To find the biaxial strain in the (0001) plane at which Zn2CdSeS2 (P3m1) has an in-plane stress of 1.498 GPa (within 0.300 GPa), I did a series of Stillinger-Weber runs with LAMMPS 22 Jul 2025. Bear in mind that the only settings available for runs are -2.4, -1.2, +1.2 and +2.4 %.

Starting at −1.2 %, I obtained −1.714 GPa. So far the value had come out too low. As more stretching needs more tensile stress, the sensible next step was +1.2 %, and that run gave 1.646 GPa.

That falls within the tolerance, so no further runs were needed. Interpolating between the runs, exactly 1.498 GPa would be reached at about +1.09 %.